### The elastic constant C11 of crystals of space group P-43m and the choice of a candidate

The search is for a crystal among 15 crystals of space group P-43m whose elastic constant C11 is 205.76 GPa, within 9.00 GPa. Candidates are calculated one at a time with PET-OMat-S in UPET 0.3.1. The mean nearest-neighbour distance of every candidate is known from previous calculations and is collected in the following table.

\begin{tabular}{lr}
\hline
candidate & mean nearest-neighbour distance (Å) \\
\hline
TaSi3Ge4 & 2.462 \\
Ti3NbC4 & 2.064 \\
Zn3Cd3P4 & 2.573 \\
B3AsN4 & 1.694 \\
MgMn3Te4 & 2.769 \\
Fe4P & 2.108 \\
NaAg3Cl4 & 2.630 \\
Si7Sn & 2.411 \\
Al4PN3 & 2.005 \\
In4Sb3As & 2.778 \\
Mg3Cu3As4 & 2.519 \\
ZnBe3Se4 & 2.288 \\
Y3BePS4 & 2.384 \\
Co4Mo4SiGe3 & 2.419 \\
Sn5C3 & 2.355 \\
\hline
\end{tabular}

The choice of candidates rests on earlier results for crystals of space group P-43m: in these, a larger mean nearest-neighbour distance usually comes with a lower elastic constant C11.

The calculation for the first candidate, Zn3Cd3P4, yields 90.55 GPa. The value falls short of the target, so the search moves to a smaller mean nearest-neighbour distance, taking Fe4P (2.108 Å). Its result is 17.67 GPa. The value for Fe4P departs from the target, which the rule of thumb did not predict. The mean nearest-neighbour distance is thus not all that counts, and the search proceeds. Since the value is too low, B3AsN4 is chosen next for its smaller mean nearest-neighbour distance of 1.694 Å. It yields 296.67 GPa. The result is too high. The next candidate therefore has a larger mean nearest-neighbour distance: Al4PN3, at 2.005 Å, which gives 225.38 GPa. By a linear estimate, a mean nearest-neighbour distance of about 2.091 Å should meet the target. Among the remaining crystals, Ti3NbC4 lies nearest with 2.064 Å. Its result is 210.77 GPa. This crystal is therefore the one sought, and the search ends.